The question addressed is which of 13 crystals that contain selenium reaches a band gap of 2.398 eV, within 0.100 eV. The band gap is obtained candidate by candidate from PBE calculations in GPAW.

Values of the formation energy from earlier calculations are listed below for all candidates.

| candidate | formation energy (eV/atom) |
|---|---|
| PdSeS (P2_13) | −0.21 |
| CdPbTeSe (Pmm2) | −0.38 |
| SiSe2 (I-42d) | −0.42 |
| Mg2SeS (R3m) | −1.34 |
| Cd4TeSe3 (Amm2) | −0.58 |
| Li3PSeS3 (Aem2) | −0.89 |
| InSbTe2Se (Imm2) | −0.11 |
| CoAuSe2 (R3m) | 0.04 |
| HgCdSe2 (P-4m2) | −0.44 |
| HgPb2Te2Se (I4mm) | −0.29 |
| GaTlSe2 (I222) | −0.35 |
| Pb5SeS4 (C2/m) | −0.55 |
| CuSe (rock salt) | −0.06 |

The choice of candidates is guided by earlier results for crystals that contain selenium, in which a higher formation energy mostly accompanies a smaller band gap.

Mg2SeS is calculated first. Its band gap is 2.652 eV.

As the result exceeds the target, the next candidate should have a higher formation energy. Li3PSeS3, at −0.89 eV/atom, is chosen and yields 2.395 eV.

This crystal therefore meets the target of 2.398 eV, and the search concludes after two runs.